In this part we want to find the biaxial strain in the (001) plane at which the density of NaBr (rock salt) reaches 3.20 g/cm³, within 0.01 g/cm³. To answer this we ran calculations with PBEsol in GPAW 26.7.0. The runs were limited to 0, +1.5, +3 and +4.5 %, so no other settings were available to us.

At 0 %, the result is 3.28 g/cm³.

Since stretching a crystal usually lowers its density and our value was too high, it made sense to try +1.5 % next. That run gave 3.20 g/cm³. That lies within the tolerance of the target, so no more runs are needed.